Adjusting number of layers to reach a target ionisation energy in SnS2 (CdI2 type)

The question is at which number of layers the ionisation energy of SnS2 (CdI2 type) reaches 7.616 eV, within 0.007 eV. Calculations with PBE0@PBE in GPAW are used to answer it. Prior to these calculations, all structures had been relaxed using rVV10. Only the settings 1, 2, 3 and 4 layers were available for the calculations.

A first calculation was made at 2 layers. It gave 7.722 eV.

As the value is too high and the direction is not yet known, a second point was calculated at 4 layers. The result was 7.603 eV.

The runs at 2 layers and 4 layers fall on either side of the target. The next calculation, at 3 layers, gave 7.620 eV.

The result agrees with the target of 7.616 eV within the tolerance, so no further runs are needed. The search took three runs.